# The biaxial strain in the (001) plane at which Cd4Te2SeS (Pm) attains a chosen strain normal to the plane

We next determine the biaxial strain in the (001) plane that gives Cd4Te2SeS (Pm) a strain normal to the plane of 0.922 %, within 0.200 %, through a series of Stillinger-Weber calculations in LAMMPS. Runs are available at -2.4, -1.2, +1.2 and +2.4 % and at no other settings.

At +1.2 %, the starting point, the result is -0.919 %.

The value so far is too low. Since a crystal that is stretched in a plane usually gets thinner across it, the next run moved to -1.2 %, which gave 0.893 %. This meets the target of 0.922 % within the tolerance, which concludes the search.